Calculations with PBE in Quantum ESPRESSO are carried out at several settings of pressure in order to determine where the minimum optical phonon frequency of Cs2LiYCl6 (Fm-3m) reaches 55.94 cm⁻¹, within 0.80 cm⁻¹. Calculations are available only at the following settings: 0, 1.5, 3 and 6 GPa.

A first calculation is carried out at 3 GPa. It gives 49.73 cm⁻¹. Being below the target, this result calls for a second run to show the direction of change. At 1.5 GPa, the value is 45.52 cm⁻¹. A straight line through the last two runs reaches the target at about 5.2 GPa. The nearest available setting is 6 GPa, which gives 55.75 cm⁻¹. As this lies within the tolerance, the search terminates here.

For reference, all runs described above are summarised below in chronological order.

```
pressure (GPa),min. optical phonon at Γ (cm⁻¹)
3,49.73
1.5,45.52
6,55.75
```